The aim is to find the biaxial strain in the (001) plane at which Si2GeN4 (Imma) has a band gap of 1.770 eV, to within 0.005 eV. The runs use PBE+D3 in SIESTA. All structures had been relaxed with PBE before these calculations. The available settings are -2.4, -1.6, -0.8 and 0 %, and no others.

The first run, at 0 %, gives 1.730 eV. Too low on the first run, at the edge of the range. Only one direction is left to search. With -0.8 %, the result is 1.755 eV. The last two runs, joined by a straight line, point to about -1.28 %. So the next run is at -1.6 %, the nearest setting available, and it gives 1.782 eV. This search comes up empty. The results for -1.6 % and -0.8 %, which are next to each other, bracket 1.770 eV, but neither is within the tolerance. -1.6 % gets closest, at 1.782 eV. A straight line between them crosses the target at roughly -1.24 %.